**Finding a crystal with a given mean nearest-neighbour distance among crystals of space group P2_1**

The question here is which of 10 crystals of space group P2_1 has a mean nearest-neighbour distance of 2.27 Å, to within 0.02 Å. We calculate the mean nearest-neighbour distance for one candidate at a time with PET-MAD-S 1.6 in UPET. For every candidate, the mean atomic mass is known in advance and is listed below.

```
candidate  mean atomic mass (u)
Zn2SiGeN4                    36
W2Mo2BP                     100
NaAgGeS3                     50
YAlGaN3                      38
GePb3C2                     120
SiO2                         20
Ru2SiGe                      76
KAgGeS3                      53
Al2CuPt                      78
LiAgGeS3                     47
```

The choice is guided by earlier results for crystals of space group P2_1, in which candidates with a higher mean atomic mass mostly have a larger mean nearest-neighbour distance.

Starting with Al2CuPt, the result is 2.52 Å.

Since the value is too high, a crystal with a lower mean atomic mass comes next. That is KAgGeS3, at 53 u, and it yields 2.41 Å.

The last two results, taken on a straight line, reach the target at a mean atomic mass of approximately 21 u. The candidate closest to this value is SiO2 (20 u), for which the result is 1.61 Å.

The linear estimate from the last two results is a mean atomic mass of about 47 u. The closest remaining candidate is LiAgGeS3, at 47 u, which gives 2.29 Å.

The result meets the target of 2.27 Å, so this is the crystal we wanted.